To find the biaxial strain in the (110) plane that gives HfSiO4 (I4_1/amd) a maximum zone-centre phonon frequency without LO shift of 1039.21 cm⁻¹ within 3.00 cm⁻¹, I ran a series of r2SCAN calculations with the unnamed code. Only a fixed set of settings could be run, namely -2, -1, 0, +1 and +2 %.

My first calculation was made at 0 % and gave 1026.13 cm⁻¹. As the result was below the target and its direction of change was not yet known, I tried +2 % next and obtained 995.03 cm⁻¹.

A straight line through the last two runs reaches the target at about -0.8 %. The nearest available setting is -1 %, and it gave 1040.99 cm⁻¹. This is within the tolerance, so the search ended there after three runs.